Among 15 films with (010) faces, one with an ionisation energy of 7.2 eV (tolerance 0.2 eV) is sought. Candidates are calculated one by one using HSE06@PBE in GPAW 26.7.0. The geometries were taken from a previous relaxation with PBE.

The candidates and their band gaps, as obtained in earlier calculations, are listed here.

| candidate | crystal structure | film | band gap (eV) |
|---|---|---|---|
| BaCl2(010) | Pnma | 4.7 Å | 7.09 |
| Cd3TeSeS(010) | Imm2 | 8.9 Å | 1.82 |
| MgBe3O4(010) | Cm | 4.3 Å | 5.25 |
| BiSI(010) | Pnma | 4.2 Å | 2.62 |
| ZnBe3TeSe2S(010) | Cm | 15.2 Å | 2.52 |
| BaI2(010) | Pnma | 5.4 Å | 5.19 |
| Si7Ge(010) | Cmm2 | 14.2 Å, H-capped | 1.05 |
| SiO2(010) | Pna2_1 | 10.7 Å | 5.57 |
| Al6As5P(010) | Cm | 18.1 Å | 1.65 |
| Si3Ge(010) | Imm2 | 6.4 Å, H-capped | 1.55 |
| Ga2InN3(010) | Imm2 | 20.0 Å | 1.63 |
| AlGaSbAs(010) | Cm | 8.4 Å | 1.54 |
| Al3AsP2(010) | Imm2 | 5.9 Å | 0.88 |
| Si2Sn(010) | Imm2 | 12.4 Å, H-capped | 1.17 |
| AlH3(010) | Pnnm | 11.1 Å | 3.93 |

For films with (010) faces, earlier results link a larger band gap to a mostly higher ionisation energy. The next candidate is chosen on that basis.

The first candidate is ZnBe3TeSe2S(010). Its ionisation energy comes out as 6.2 eV. The value falls short of the target. Next is AlH3(010), which has a larger band gap (3.93 eV). Result: 6.9 eV. A straight line through the last two results puts the target at a band gap of about 4.53 eV. Of the remaining candidates, BaI2(010) (5.19 eV) is nearest. It gives 7.4 eV. This crystal meets the target, and no further candidates need to be checked.